To find a crystal with an ionisation energy of 5.0 eV (within 0.1 eV) among 8 films with (001) faces, I ran r2SCAN+rVV10 calculations in the unnamed plane-wave code, one candidate after another.

The table below gives the mean nearest-neighbour distance for each candidate, taken from earlier calculations.

| candidate | crystal structure | film | mean nearest-neighbour distance (Å) |
|---|---|---|---|
| MgNb2S4(001) | Pnnm | 8.4 Å | 2.427 |
| MgO(001) | rock salt | 12.6 Å | 2.093 |
| SrGeF6(001) | Fm-3m | 12.6 Å | 1.864 |
| MoPbO4(001) | I4_1/a | 6.2 Å | 1.886 |
| BaMoO4(001) | I4_1/a | 9.5 Å | 1.925 |
| TaInO4(001) | P2/c | 7.8 Å | 1.929 |
| TiO2(001) | I4_1/amd | 21.5 Å | 1.929 |
| CdO(001) | rock salt | 9.4 Å | 2.338 |

For films with (001) faces, previous results suggest that where the mean nearest-neighbour distance is larger, the ionisation energy is mostly lower. I let that guide the search. MgNb2S4(001) was calculated first and gave an ionisation energy of 4.4 eV. The value falls short, which calls for a smaller mean nearest-neighbour distance. CdO(001), with 2.338 Å, gave 5.0 eV. So this is the crystal in question, and the search ended after two runs.